The aim of this numerical experiment is to find, among 12 crystals with the Heusler structure that contain silicon, one whose formation energy is -0.3459 eV/atom within 0.0200 eV/atom. The formation energy is calculated with PET-OMat-S in UPET, one candidate at a time.

Values of the mean nearest-neighbour distance from earlier calculations are available for all candidates and are listed below.

| candidate | mean nearest-neighbour distance (Å) |
|---|---|
| VMn2Si | 2.458 |
| Mn2MoSi | 2.503 |
| FeCo2Si | 2.433 |
| AlFe2Si | 2.427 |
| VCo2Si | 2.456 |
| CrCo2Si | 2.441 |
| MnCo2Si | 2.438 |
| Co2RuSi | 2.494 |
| MnNi2Si | 2.460 |
| MnAg2Si | 2.764 |
| Mn2ReSi | 2.492 |
| HfV2Si | 2.678 |

Among crystals with the Heusler structure that contain silicon, a larger mean nearest-neighbour distance has in earlier results mostly gone together with a higher formation energy. The search uses this to decide which candidate to try. The calculation for AlFe2Si, the first candidate, yields -0.4638 eV/atom. This is too low, so the next candidate should have a larger mean nearest-neighbour distance. We choose Mn2ReSi, whose mean nearest-neighbour distance is 2.492 Å, and obtain -0.1699 eV/atom. By a straight line through the last two results, the target lies near a mean nearest-neighbour distance of 2.453 Å. VCo2Si comes closest among the rest (2.456 Å) and gives -0.4344 eV/atom. From the last two results on a straight line, the target lies at about 2.468 Å in mean nearest-neighbour distance. The run on MnNi2Si (2.460 Å) gives -0.3767 eV/atom. The search ends here without a match. Judging from the results so far and the rule that guided the selection, the sought crystal should have a mean nearest-neighbour distance between 2.460 Å and 2.492 Å, yet none of the untried candidates falls within that interval. The closest result was that of MnNi2Si, with -0.3767 eV/atom.